## Finding the biaxial strain in the (001) plane that gives Nb2NiSnO8 (C2/m) the wanted density

I want to find the biaxial strain in the (001) plane at which Nb2NiSnO8 (C2/m) has a density of 4.81 g/cm³, to within 0.01 g/cm³. The runs use PET-OMat-S in UPET 0.3.1. Runs are possible only at the following settings: -1, -0.5, 0, +0.5 and +1 %.

I start at 0 %, which gives 4.78 g/cm³. So far the result is too low. It is known that stretching a crystal usually lowers its density. That points to -1 % as the next setting, and it gives 4.84 g/cm³.

A straight line through the last two runs reaches the target at about -0.50 %. The nearest available setting is -0.5 %, which gives 4.81 g/cm³. This meets the target of 4.81 g/cm³ within the tolerance, which ends the search.

For reference, here are all of these runs in the order they were carried out.

| strain (%) | density (g/cm³) |
|---|---|
| 0 | 4.78 |
| -1 | 4.84 |
| -0.5 | 4.81 |